I looked for the pressure at which the lattice parameter a of NiSb2O6 (P-31m) comes to 5.150 Å, within 0.002 Å, using r2SCAN in the unnamed code. The setup allows runs at 0, 1.5, 3, 4.5 and 6 GPa and at no other settings.

The first setting is 0 GPa. The result is 5.171 Å. The value so far is too high. Since pressure usually shortens the lattice parameters, the next run was 1.5 GPa, which gave 5.161 Å.

A linear estimate through the last two runs gives about 3.1 GPa. 3 GPa is the nearest setting there, with 5.151 Å. That is close enough to 5.150 Å, so no further runs are needed.